For GaInN2 (Pmn2_1), the question was at which strain along [010] under uniaxial stress its band gap would equal 0.407 eV, to within 0.008 eV. Runs with PW91 in GPAW were made to answer it. These calculations were based on structures that had earlier been relaxed with PBE. The calculations were restricted to the settings -2, -1, 0, +1 and +2 %, and no other values were accessible.

The search began at 0 %, which gave 0.333 eV. The value lay below the target, but one run did not indicate the direction of change. A second run at +1 % gave 0.292 eV. A linear estimate from the last two runs put the target at about -1.8 %, so the next run was made at the nearest available setting, -2 %. It gave 0.403 eV. The search was therefore finished, having reached 0.407 eV within the tolerance.